# Films that contain tin screened for electron affinity

The question is which of 14 films that contain tin has an electron affinity of 3.664 eV, within 0.070 eV. I calculated the electron affinity for one candidate at a time, with PBE in PySCF 2.15.1. The geometries come from an earlier relaxation with PBEsol. That is not the method behind the values here.

The band gap of every candidate is already known from earlier calculations. I have listed them below.

```
candidate        crystal structure    film  band gap (eV)
Sn2TeS(11-20)                 R-3m   8.5 Å          0.665
Cs2SnI6(111)                 Fm-3m  13.3 Å          0.212
GeSnPCl(11-20)                 R3m   5.9 Å          0.362
SnPbSe2(11-20)                R-3m   8.5 Å          0.825
SnPb2TeSe2(100)               Imm2   8.7 Å          0.519
TiNiSn(110)           half-Heusler   4.1 Å          0.189
SnPbTeS(11-20)                 R3m   4.3 Å          1.159
SnS2(110)                    I-42d   6.1 Å          1.014
Sn3Te2Se(10-10)              P-3m1   7.6 Å          0.373
GeSnTeSe(11-20)                R3m   8.4 Å          0.638
SnPbTeSe(11-20)                R3m   8.7 Å          0.774
SnGeSiC(11-20)                P3m1   7.4 Å          0.335
Sn2TeSe(11-20)                R-3m   4.3 Å          1.074
Ge2SnTe3(010)                   Cm   4.2 Å          0.494
```

Among films that contain tin, a larger band gap mostly goes with a smaller electron affinity. That is what earlier results show. It guided my choice here. The search began with SnPbTeS(11-20). That gives 3.342 eV. The value is too low. Next came SnS2(110), with a smaller band gap of 1.014 eV. That gives 5.547 eV. A straight line through the last two results puts the target at a band gap of about 1.138 eV. Sn2TeSe(11-20) comes nearest among those left, at 1.074 eV. It gives 3.698 eV. That matches the target of 3.664 eV. The search ends with this crystal, after three runs.